Finding a crystal with a given minimum direct gap among crystals of space group Pmm2

The task is to find, among 14 crystals of space group Pmm2, one with a minimum direct gap of 3.18 eV to within 0.10 eV. I run PBE in CP2K for one candidate after another. From earlier calculations I already have the formation energy for every candidate:

| candidate | formation energy (eV/atom) |
|---|---|
| LiTi2AlO6 | −2.7215 |
| MgZn5S6 | −0.9265 |
| Zr3HfSe8 | −1.1000 |
| KTi2BiO6 | −2.4541 |
| NaLaZr2O6 | −3.1513 |
| Sc2GaInN4 | −0.8104 |
| Zn3HgSe2S2 | −0.6157 |
| Pb2SeS | −0.5520 |
| YSc3Ga2N6 | −1.2083 |
| Ti2SnPb3O9 | −1.9220 |
| BaTi2PbO6 | −2.6990 |
| Hf3TiSe8 | −1.1862 |
| Cd3HgSe2S2 | −0.5363 |
| BaTiH2Se2 | −0.8491 |

For crystals of space group Pmm2, earlier results link a higher formation energy to a lower value of minimum direct gap in most cases. I pick candidates with this in mind. For MgZn5S6, the first candidate, the minimum direct gap comes out as 2.06 eV. That is too low, so I take a crystal with a lower formation energy next: Ti2SnPb3O9, whose formation energy is −1.9220 eV/atom. It gives 1.83 eV. The rule of thumb fails for Ti2SnPb3O9: its result is further from the target. So the formation energy does not settle it, and I keep searching. To bring the result up, NaLaZr2O6 is calculated next, with a lower formation energy of −3.1513 eV/atom. It gives 3.81 eV. The straight line through the last two results crosses the target at a formation energy near −2.7602 eV/atom. The nearest candidate still open is LiTi2AlO6, with −2.7215 eV/atom, and its result is 3.17 eV. That matches the target of 3.18 eV within the tolerance, and I stop after four runs.